Among 12 crystals that contain tellurium, the task is to find a crystal whose maximum instantaneous d-shell moment is 2.629 μB to within 0.080 μB. The maximum instantaneous d-shell moment is calculated with PBEsol+DMFT, in w2dynamics 1.1.5 on the bands of Quantum ESPRESSO 7.5, candidate by candidate. The geometries used were relaxed with PBEsol in advance. The DMFT results are for the paramagnetic state at 600 K.

The maximum lasting d-shell moment of each candidate, from earlier calculations, is listed below.

```
candidate   structure  max. lasting moment of a d shell (μB)
GaFe2AgTe4       Fmm2                                  2.774
RhAsTe          P2_13                                  0.035
SrMoTeO6         P312                                  0.026
FeTe        rock salt                                  2.413
GaFe2AgTe4         C2                                  2.741
Mg2NiTe3       P6_322                                  0.373
GaFe2AgTe4         P1                                  2.737
GaFe2AgTe4       Aem2                                  2.719
FeSbTe         P2_1/c                                  0.072
FeRh2Te4          P-1                                  1.191
MnGaInTe4         I-4                                  4.760
NiTe        NiAs type                                  0.093
```

Among crystals that contain tellurium, a larger maximum lasting d-shell moment has mostly gone with a larger maximum instantaneous d-shell moment in earlier results. The choice follows this.

First comes GaFe2AgTe4 (Aem2). Its maximum instantaneous d-shell moment is 2.861 μB.

Too high, so the search moves to a smaller maximum lasting d-shell moment and takes FeTe, with 2.413 μB. The result is 2.639 μB.

Close enough to 2.629 μB, so this crystal is the one looked for.